Search for a target effective electron mass among crystals of space group Cmc2_1

Among 11 crystals of space group Cmc2_1, one with an effective electron mass of 0.54 mₑ, to within 0.03 mₑ, is sought. Each candidate is calculated in turn with r2SCAN in the unnamed code.

Below is the band gap of each candidate, taken from earlier calculations.

```
candidate  band gap (eV)
Cu2GeSe2S            0.3
Zn2GaNO2             1.6
Mg2CdSeS2            2.9
Li2GeO3              4.5
BaZnF4               5.4
ZnPbF4               5.0
CdHg2S3              0.4
Ti2SN2               1.6
MgCd2Se3             1.8
Ga2BP3               1.4
Hf2N2O               3.8
```

Among crystals of space group Cmc2_1, a larger band gap has mostly gone with a larger effective electron mass in earlier results. The search uses this to pick the next candidate.

CdHg2S3 comes first and gives an effective electron mass of 0.06 mₑ. The target lies above this value, so Mg2CdSeS2, at a larger band gap of 2.9 eV, is calculated next: 0.24 mₑ. This is too low, so a crystal with a larger band gap is next: Li2GeO3, at 4.5 eV. It gives 0.53 mₑ. Li2GeO3 yields 0.53 mₑ and ends the search after three runs.